**Search for a target mean nearest-neighbour distance among crystals of space group I4/mmm**

Calculations with HSEsol in the unnamed plane-wave code are used to identify, among 12 crystals of space group I4/mmm, a crystal with a mean nearest-neighbour distance of 2.530 Å, within 0.009 Å. Candidates are taken one at a time. The following table gives the known mean atomic mass of every candidate.

```
candidate   mean atomic mass (u)
WGe2                         110
Cr2Al                         44
Ti6TaCu4Mo                    68
Fe2NiPt5                     143
Zn2Ni5Cu                      61
V2Al                          43
MnFe2Pt5                     143
WSi2                          80
V2Sn                          74
RuMo2                         98
Fe2CoPt5                     143
V2Ga                          57
```

Earlier results for crystals of space group I4/mmm show that a higher mean atomic mass mostly goes with a larger mean nearest-neighbour distance. This tendency guided the choice of candidates.

Ti6TaCu4Mo is calculated first and gives 2.659 Å. To lower the result, a candidate with a lower mean atomic mass is selected: V2Al (43 u), giving 2.529 Å. As the result lies within the tolerance, the search ended with this crystal.